**Determination of the biaxial strain in the (0001) plane that sets the mean nearest-neighbour distance of WTeSe (P-6m2)**

This section determines the biaxial strain in the (0001) plane for which WTeSe (P-6m2) has a mean nearest-neighbour distance of 2.639 Å, with a tolerance of 0.001 Å. The calculations were done with VASP at the rev-vdW-DF2 level. Settings other than -1, -0.5, 0, +0.5 and +1 % cannot be run.

The first run, at 0 %, gives 2.644 Å. The current result is too high. Since stretching a crystal usually moves its atoms apart, the next run uses -0.5 %, on the side this indicates. It gives 2.641 Å. A straight line through the last two points meets the target at about -0.83 %, so the next run is at -1 %, the nearest available setting. It gives 2.638 Å. The result is within the tolerance, so no further runs are needed. Total: three runs.

The following table lists all runs in chronological order.

| strain (%) | mean nearest-neighbour distance (Å) |
|---|---|
| 0 | 2.644 |
| -0.5 | 2.641 |
| -1 | 2.638 |